The question here is the biaxial strain in the (001) plane at which the density of LaPbB12 (P4/mmm) comes to 5.61 g/cm³, within 0.02 g/cm³. It is answered by calculations with PET-MAD-S 1.6 in UPET 0.3.1. Calculations can be done at -2, -1, 0, +1 and +2 % and at no other setting.

A first calculation at +1 % yields 5.31 g/cm³.
It is known that stretching a crystal usually lowers its density. With the current value too low, the search continues at −1 %, which yields 5.50 g/cm³.
A straight line through the last two runs reaches the target at about −2.2 %. The nearest setting available is −2 %, which gives 5.60 g/cm³.
This is within the tolerance, and the search ends.